## Ga4In4Se7S (Pm): the strain along [010] under uniaxial stress at which a target band gap is reached

It is to be determined at which strain along [010] under uniaxial stress a band gap of 0.77 eV ± 0.02 eV is obtained for Ga4In4Se7S (Pm). r2SCAN+D3(BJ) calculations are run in GPAW 26.7.0 for this. Only the settings -2.4, -1.2, 0, +1.2 and +2.4 % can be used for the runs.

A first run at -1.2 % gives 1.03 eV. This lies above the target. To see which way to go, a second run is made at -2.4 %, which gives 1.12 eV. Linear estimation from the last two runs points to about +2.3 %, so +2.4 % is used as the nearest setting. This yields 0.76 eV. With this, the target of 0.77 eV is met within the tolerance, and the search is ended.